At which strain along [001] under uniaxial stress does the band gap of Ga5InN6 (Cm) come to 1.9 eV, within 0.1 eV? Calculations with GLLB-SC in GPAW 26.7.0 are used to answer this. The calculations use geometries relaxed earlier with r2SCAN. The available settings are limited to 0, +1, +2 and +3 %.

The initial run is at 0 %. It gives 2.3 eV. The first run used the setting at one end of the range. Its value was too high. Only settings on one side are left, so +1 % is next. It gives 2.2 eV. Continuing in the same direction, the next run is at +3 % and yields 1.9 eV. This run is within the tolerance. No further settings are tried.